## Matching a target volume per atom among crystals of space group Aea2

The aim is to find, among 11 crystals of space group Aea2, one whose volume per atom is 12.6 Å³ within 0.2 Å³. Candidates are done one at a time, with PBE+U in VASP.

Known beforehand is the mean atomic mass of every candidate:

| candidate | mean atomic mass (u) |
|---|---|
| FeCu5O4 | 43.76 |
| Cr2MoO6 | 32.88 |
| Sr3VCoO7 | 40.39 |
| BaSrNiF6 | 44.18 |
| Na2Li3MnO4 | 18.57 |
| MnCu5O4 | 43.67 |
| BaGd2Ta2O9 | 68.41 |
| SrCaNiF6 | 33.38 |
| BaSrCoF6 | 44.21 |
| SrNb2Ni2O9 | 38.20 |
| Sr3TaMnO7 | 50.90 |

The candidates are crystals of space group Aea2. In earlier results for such crystals, a higher mean atomic mass mostly went with a larger volume per atom. This rule guides the search.

The search starts with MnCu5O4. The result is 12.9 Å³. Since this exceeds the target, the search moves to a lower mean atomic mass. Sr3VCoO7 has 40.39 u and gives 13.1 Å³. This is a step away from the target, contrary to the rule of thumb. The mean atomic mass of Sr3VCoO7 did not predict it well. The search continues. With the result above the target, I move to SrNb2Ni2O9, whose mean atomic mass of 38.20 u is lower. The calculation gives 14.9 Å³. The result for SrNb2Ni2O9 moved away from the target, against the rule of thumb. So the mean atomic mass is not all that counts. The search goes on. Being above the target, this result points to a lower mean atomic mass. Na2Li3MnO4, with 18.57 u, was therefore calculated next and gives 11.9 Å³. That is too low. The next candidate has a higher mean atomic mass. It is Cr2MoO6, at 32.88 u, and it gives 12.6 Å³. This crystal matches the target. The search ends after five runs.